This section determines the biaxial strain in the (001) plane at which NiPdPtRu3 (Pmm2) has a density of states near the Fermi level of 1.55 states/eV per atom, to within 0.01 states/eV per atom, using PBE calculations in VASP. Only a fixed set of settings could be run, namely -1, 0, +1 and +2 %.

I began at 0 %, which gave 1.51 states/eV per atom. The value was too low. Since one run alone does not indicate the direction, a second run followed at +1 %, giving 1.55 states/eV per atom. The result meets the target of 1.55 states/eV per atom within the tolerance, which ended the search after two runs.